We look among 14 crystals that contain nitrogen for one with a bulk modulus of 64 GPa, within 8 GPa. The bulk modulus is calculated with PET-OMat-S in UPET 0.3.1, one candidate after another. The table below lists the volume per atom of each candidate, as known from earlier calculations.

```
candidate   structure  volume per atom (Å³)
HfCrWN3          P3m1                  10.2
Ga3InAs2N2       Fmm2                  18.3
TiMoN            Imma                  12.1
GaAlN2            R3m                  11.2
Nb2N3           P-3m1                  10.7
Y2ScGaN4        P-42m                  15.7
AlGa2P2N         Imm2                  17.1
Zr4HfN5          R-3m                  12.0
Hf2CrMoN4        P4mm                  10.7
Sc4GaInN6          Cm                  13.5
Nb4CN3           P3m1                  11.3
SrZrN2           R-3m                  14.7
Sc3In2N5       I4/mmm                  12.1
AlGaSbN          Pmm2                  19.0
```

We know from earlier results that, within crystals that contain nitrogen, a larger volume per atom usually comes with a lower bulk modulus, and we let this guide the choice.

1. The search opens with SrZrN2, which gives 145 GPa.
2. The result lies above the target, and we therefore turn to a crystal with a larger volume per atom: Ga3InAs2N2, whose volume per atom is 18.3 Å³. It gives 86 GPa.
3. Too high. Following the rule of thumb, we move to a larger volume per atom and calculate AlGaSbN (19.0 Å³), which gives 67 GPa.

The result agrees with the target within the tolerance, so the search ends with this crystal.